To pin down the pressure at which Ba2TiSnO6 (Fm-3m) had a volume per atom of 12.91 Å³, within 0.03 Å³, a series of r2SCAN+rVV10 runs was made in VASP 6.6.1. Only a fixed set of settings was available for the simulations: 0, 3, 6 and 9 GPa.

The search began at 9 GPa, which gave 12.72 Å³.

The value so far was too low. Since pressure lowers the volume per atom, the next run used 3 GPa, which gave 13.10 Å³.

According to a linear estimate from the last two points, the target lay at about 6.0 GPa. The run at 6 GPa, the nearest setting, gave 12.90 Å³.

With that, the target of 12.91 Å³ was met, and the search stopped.